Which of the 9 crystals of two elements reaches an elastic constant C11 of 123.2 GPa, within 8.0 GPa, follows from calculations with MACE-MPA-0+D3(BJ) in MACE 0.3.16, run for one candidate at a time. The table below lists the volume per atom for each candidate, taken from earlier calculations.

```
candidate    structure  volume per atom (Å³)
AlN           wurtzite                  10.4
Sn3N4           P6_3/m                  16.8
BAs           wurtzite                  13.8
InAs          wurtzite                  28.8
AlAs          wurtzite                  22.9
GaSe            P6_3mc                  24.7
InSe               R3m                  30.2
HfSe2        CdI2 type                  23.9
InAs       zinc blende                  28.7
```

Among crystals of two elements, a larger volume per atom mostly goes with a lower elastic constant C11, according to earlier results. The search uses this to choose candidates. The first candidate is InAs (wurtzite). Its elastic constant C11 is 87.6 GPa. Since the value lies below the target, the search picks GaSe, whose volume per atom of 24.7 Å³ is smaller. It gives 91.0 GPa. That is too low, so the next candidate has a smaller volume per atom: AlAs, with a volume per atom of 22.9 Å³. It gives 133.8 GPa. The last two results, joined by a straight line, point to a volume per atom of about 23.3 Å³. HfSe2 (23.9 Å³) lies nearest and gives 113.8 GPa. The search ends without a match. The results so far and the rule that guides the search place the wanted crystal at a volume per atom between 22.9 Å³ and 23.9 Å³, but no untried candidate falls in that range. The closest result belongs to HfSe2, at 113.8 GPa.